Which of these 15 films that contain indium has an ionisation energy of 6.38 eV, within 0.08 eV? We calculate the ionisation energy one candidate at a time, using HSEsol in VASP. Structures were not relaxed in these runs. They had been relaxed earlier with r2SCAN.

Band gap for each candidate, known from earlier calculations:

| candidate | crystal structure | film | band gap (eV) |
|---|---|---|---|
| YSc2InN4(100) | I4/mmm | 11.6 Å | 1.90 |
| ScIn2N3(100) | Cmc2_1 | 16.0 Å | 2.16 |
| In3SbAsP(010) | Imm2 | 8.9 Å | 1.22 |
| InAs(11-20) | wurtzite | 8.6 Å | 1.65 |
| GaIn2AsP2(010) | Cc | 12.3 Å | 1.68 |
| Al4InSb4P(100) | I-4 | 14.4 Å | 0.89 |
| Hf2InPt2Sb(110) | I-42d | 4.5 Å | 0.29 |
| InAgSe2(110) | I-42d | 6.4 Å | 2.23 |
| ScInO3(0001) | R-3 | 4.8 Å | 3.55 |
| InCdSbS(11-20) | R3m | 8.8 Å | 1.76 |
| GaIn2SbAs2(100) | Imm2 | 8.6 Å | 1.57 |
| GaIn2Sb3(010) | Imm2 | 20.3 Å | 0.74 |
| InCuSe2(110) | I-42d | 8.1 Å | 1.55 |
| InN(10-10) | wurtzite | 6.2 Å | 1.34 |
| AlIn2As3(100) | I-4m2 | 10.5 Å | 1.35 |

In earlier results for films that contain indium, band gap and ionisation energy mostly rise together. A larger band gap points to a higher ionisation energy. The next candidate is picked on that basis. Start: Hf2InPt2Sb(110), with an ionisation energy of 4.21 eV. Too low. We choose InAgSe2(110), with a larger band gap of 2.23 eV. It gives 6.35 eV. This is the crystal that was looked for. The search ends after two runs.